### Finding the thickness of a film with (001) faces that gives TiO2 (Pnma) the wanted electron affinity

The task is to find the thickness of a film with (001) faces that brings the electron affinity of TiO2 (Pnma) to 3.881 eV, within 0.004 eV, using SCAN in VASP 6.6.1. For the structures, we used ones already relaxed with PBEsol, a separate method from the one used here. Before guessing, remember that the setting can only be 4.5, 9, 13.5 and 18 Å, because those are the runs we are able to do.

Our first run is at 18 Å, and it returns 3.870 eV.

Because the first run used an extreme setting and undershot, every remaining candidate lies on the same side. Next up is 13.5 Å, and it comes out at 3.880 eV. That is within the tolerance, so we stop.